# Screening crystals that contain phosphorus for a set elastic constant C33

We search 10 crystals that contain phosphorus for an elastic constant C33 of 101.4 GPa, allowing 10.0 GPa either way. One candidate at a time, the elastic constant C33 is calculated with PBEsol in the unnamed plane-wave code.

From earlier calculations, we already know the volume per atom of each candidate. The table below lists these values.

| candidate | structure | volume per atom (Å³) |
|---|---|---|
| InPO4 | I4_1/amd | 11.07 |
| Al4AsP3 | R3m | 21.03 |
| GaIn5P6 | P3m1 | 24.50 |
| Zn2GaPN4 | I-4 | 10.55 |
| In3AsP2 | I-4m2 | 26.29 |
| GaIn6P7 | R3 | 24.55 |
| Al4PN3 | P3m1 | 12.48 |
| AlInAsP | P3m1 | 24.02 |
| B4AsP3 | R3m | 12.03 |
| AlP | NiAs type | 15.88 |

When choosing among crystals that contain phosphorus, it helps that a larger volume per atom has mostly gone with a lower elastic constant C33 in earlier results for such crystals. We let this guide the search.

1. Our first calculation is for B4AsP3, with a result of 398.7 GPa.
2. We are too high, which points to a crystal with a larger volume per atom. With 26.29 Å³, In3AsP2 fits, and it gives 88.3 GPa.
3. Drawing a straight line through the last two results, we expect the target near a volume per atom of 25.69 Å³. The closest remaining candidate is GaIn6P7, at 24.55 Å³, which gives 130.4 GPa.

At this point the search has run out of candidates. Based on what we have computed and on the rule we followed, a crystal with a volume per atom between 24.55 Å³ and 26.29 Å³ is what we need, yet no untried candidate has one. Of everything computed in three runs, In3AsP2 came closest with 88.3 GPa.